Using LDA in VASP, we calculate the Young's modulus of 10 crystals that contain gallium one after another until one reaches 174.7 GPa within 5.0 GPa. Earlier calculations provide the volume per atom for every candidate, as the following table shows.

\begin{tabular}{lrr}
\hline
candidate & structure & volume per atom (Å³) \\
\hline
AlGa3P2N2 & Cmm2 & 14.880 \\
GaN & NiAs type & 9.394 \\
GaInCu2O4 & P2/m & 11.908 \\
YScGaN3 & P3m1 & 11.325 \\
ScGaN2 & P4/mmm & 10.206 \\
AlGaSbP & P3m1 & 23.784 \\
Ga2InAs2P & P3m1 & 22.984 \\
Ga2In2SbP3 & Cmm2 & 24.091 \\
AlGaIn2O6 & R3 & 10.609 \\
GaIn2P3 & I-4m2 & 23.003 \\
\hline
\end{tabular}

We rely on earlier results for crystals that contain gallium, in which a larger volume per atom mostly accompanies a lower Young's modulus, to select among the candidates.

1. The search begins with GaInCu2O4, which yields 136.9 GPa.
2. Being below the target, this points to a crystal with a smaller volume per atom, and GaN, at 9.394 Å³, yields 171.3 GPa.

With this result, the search finds the crystal that matches the target of 174.7 GPa.